# Locating the share of As replaced by N at which GaIn5As6 (Cm) attains a given density

This section reports on a search for the share of As replaced by N at which GaIn5As6 (Cm) attains a density of 6.38 g/cm³, with a tolerance of 0.05 g/cm³. All runs use MACE-MPA-0 in MACE. Calculations can be carried out only at the following settings: 0, 33.3, 66.7, 83.3 and 100 %.

The initial run was made at 66.7 % and produced 6.26 g/cm³.

As the value is too low and the direction of the dependence is not yet known, a second run followed at 83.3 %, with the result 6.39 g/cm³.

The tolerance is met, and the search is accordingly closed.